We have 12 crystals that contain zinc and want one with a minimum optical phonon frequency of 23.94 cm⁻¹, within 3.00 cm⁻¹. The minimum optical phonon frequency is calculated for one candidate at a time, with PBEsol using Quantum ESPRESSO 7.5.

The table below gives the known mean atomic mass of each candidate.

| candidate | mean atomic mass (u) |
|---|---|
| MgZn5Te6 (P3m1) | 93 |
| Ba2ZnMoO6 (Fm-3m) | 53 |
| SrZn5 (P6/mmm) | 69 |
| Ta2ZnO6 (P4_2/mnm) | 58 |
| MgZnTe2 (P3m1) | 86 |
| HfZnO3 (R3c) | 58 |
| SrZnPF (P4/nmm) | 51 |
| VZn2BAs4 (I-4) | 62 |
| Zn2BeSe2S (Imm2) | 55 |
| Cs4ZnCl6 (Im-3m) | 74 |
| ZnBe3O4 (I-42m) | 20 |
| LiZnPS4 (I-4) | 33 |

Among crystals that contain zinc, earlier results show a general pattern: where the mean atomic mass is higher, the minimum optical phonon frequency is mostly lower. This helps guide the search. We begin with HfZnO3. Its minimum optical phonon frequency comes out as 78.05 cm⁻¹. This is too high, so a crystal with a higher mean atomic mass comes next: Cs4ZnCl6, with 74 u. It gives 36.47 cm⁻¹. Joining the last two results with a straight line points to a mean atomic mass near 79 u. The closest remaining candidate is MgZnTe2, at 86 u, which yields 36.39 cm⁻¹. Too high. MgZn5Te6, with a higher mean atomic mass of 93 u, comes next. It yields 22.54 cm⁻¹. With this result the search ends: this crystal is the one that was looked for.